**Finding the pressure that gives AlSbP2Br2 (P2/m) the wanted lattice parameter c**

So here's the problem: for AlSbP2Br2 (P2/m), what pressure gives a lattice parameter c of 7.61 Å, to within 0.01 Å? We'll work it out with PBEsol calculations in VASP. Runs exist for 0, 1, 2, 3 and 4 GPa. Those are the only settings we can pick from.

At 4 GPa, the first calculation comes out at 7.57 Å. The current value is too low. It is known that pressure usually shortens the lattice parameters. Following that, the next setting is 2 GPa, with a result of 7.66 Å.

A linear estimate from the last two points puts the target near 3.1 GPa. So we go to 3 GPa, the closest available setting, and get 7.61 Å. That meets the target of 7.61 Å within the tolerance. The search took three runs in total.